At what share of P replaced by As does the volume per atom of GaAlP2 (P-4m2) reach 21.61 Å³, within 0.10 Å³? Calculations with PET-MAD-S 1.6 in UPET answer this question. The available runs are limited to 0, 25, 50, 75 and 100 %.

We begin at 100 %. The result is 22.88 Å³.
The opening run sat at one end of the range of settings. Its value is too high. This leaves only the settings on one side. The search continues with 50 %, which yields 21.60 Å³.
With this result the target is met within the tolerance. In total the search took two runs.